Searching among crystals of two elements for a crystal with a given elastic constant C11

I search 9 crystals of two elements for an elastic constant C11 of 120 GPa, allowing 2 GPa. One candidate at a time, I compute the elastic constant C11 with PBE+D3 in GPAW 26.7.0. The table below shows the volume per atom for every candidate, taken from earlier calculations.

```
candidate     structure  volume per atom (Å³)
ZnTe           wurtzite                28.304
Mg2Si      antifluorite                20.666
Mg2Ge      antifluorite                21.232
GaAs        zinc blende                23.494
GaSb           wurtzite                29.297
ZnS            wurtzite                19.500
CuBr        zinc blende                22.482
Mg2Sn      antifluorite                25.413
MgO           rock salt                 9.361
```

In earlier results for crystals of two elements, the elastic constant C11 is mostly lower when the volume per atom is larger. This tells me which candidate to try.

The first candidate is GaSb. Its elastic constant C11 is 92 GPa. The result is below the target. Next I try Mg2Sn, whose volume per atom is smaller (25.413 Å³), and obtain 70 GPa. This is against the rule of thumb: Mg2Sn lies further from the target. Other factors besides the volume per atom matter, so I keep searching. To bring the value up I need a smaller volume per atom, so I calculate Mg2Ge (21.232 Å³) and find 111 GPa. I draw a straight line through the last two results. It meets the target at a volume per atom near 20.314 Å³, so I take Mg2Si, with 20.666 Å³, and get 120 GPa. That matches the target of 120 GPa within the tolerance, so I stop here.